Which of the crystals that contain rhodium has the c-axis phonon-limited resistivity at 300 K I was after

The question is which of 13 crystals that contain rhodium has a c-axis phonon-limited resistivity at 300 K of 11.12 μΩ cm, within 1.00 μΩ cm. I calculated the c-axis phonon-limited resistivity at 300 K one candidate at a time with PBEsol in the unnamed code. For each candidate, the Drude plasma energy is known from earlier calculations and is shown below.

| candidate | structure | Drude plasma energy (eV) |
|---|---|---|
| PtRhIr2 | P4mm | 7.791 |
| Pt3Rh | P4/mmm | 7.721 |
| RhTe | NiAs type | 5.829 |
| SrRh2P2 | I4/mmm | 4.356 |
| PtRhRu2 | I4/mmm | 8.889 |
| AlCuRh2 | P4/mmm | 4.792 |
| AgRh2Ru | P3m1 | 5.834 |
| PtRhMo2 | P4mm | 5.867 |
| RhRu2 | CdI2 type | 8.813 |
| RhW | P4/mmm | 7.234 |
| Rh5Mo | P-62m | 5.295 |
| Rh3Mo | P-6m2 | 6.194 |
| Ti3Rh2Mo | P4/mmm | 3.755 |

I chose the next candidate using a trend from earlier results: for crystals that contain rhodium, a higher Drude plasma energy mostly means a lower c-axis phonon-limited resistivity at 300 K.

1. I began with RhTe. Its c-axis phonon-limited resistivity at 300 K comes out at 20.64 μΩ cm.
2. Since the value is too high, the next choice is Pt3Rh, whose Drude plasma energy is higher at 7.721 eV. The result is 10.61 μΩ cm.

That matches 11.12 μΩ cm, so this is the crystal I was after, found in two runs.